## Tuning the maximum zone-centre vibration frequency of CdSe (zinc blende) by adjusting the share of Cd replaced by Mg

Our target is a maximum zone-centre vibration frequency of 291.9 cm⁻¹ for CdSe (zinc blende), within 3.0 cm⁻¹, and the setting to vary is the share of Cd replaced by Mg. Each run is an r2SCAN calculation in the unnamed plane-wave code. The calculations can only be run at a fixed set of settings, however: 0, 33.3, 50, 83.3 and 100 %.

The first run, at 0 %, gives 189.7 cm⁻¹.

The search began at an extreme setting, and the result came out too low. That leaves settings on one side only. Trying 50 % next gives 292.9 cm⁻¹. The result is within the tolerance, so the search finishes after two runs.